Picking one of the crystals of space group Cm to match an estimated Vickers hardness

Among 16 crystals of space group Cm, I searched for an estimated Vickers hardness of 5.94 GPa within 0.50 GPa, running PBE in the unnamed plane-wave code for one candidate at a time.

Earlier calculations give the following volumes per atom for the candidates:

```
candidate,volume per atom (Å³)
GaAlN2,11.2
AlIn3Sb4,34.8
Al5GaSb2As4,25.6
AlGaIn2Sb4,33.1
AlGa2B3P6,16.1
AlInSbP,28.0
AlGa5N6,11.6
AlIn3Sb2P2,29.5
Al6Sb3AsP2,25.7
Al2Ga4As3P3,22.2
Al6Sb3As2P,26.2
Ga2AsP,22.2
Ga4In2As3P3,24.0
Al2AsP,22.1
Al3InSb2P2,26.5
AlGa2InSbAs3,26.6
```

In crystals of space group Cm, the volume per atom and estimated Vickers hardness have mostly moved in opposite directions in earlier results: a larger volume per atom, a lower estimated Vickers hardness. That is used to pick the next candidate.

The first run, for Al6Sb3As2P, gives 5.13 GPa.

Below target, so the next candidate has a smaller volume per atom: Al5GaSb2As4 at 25.6 Å³. It gives 5.39 GPa.

Too low. Moving to a smaller volume per atom, I ran Ga4In2As3P3 (volume per atom 24.0 Å³) and got 5.73 GPa.

That is close enough to 5.94 GPa to be within the tolerance, so this crystal is the one sought.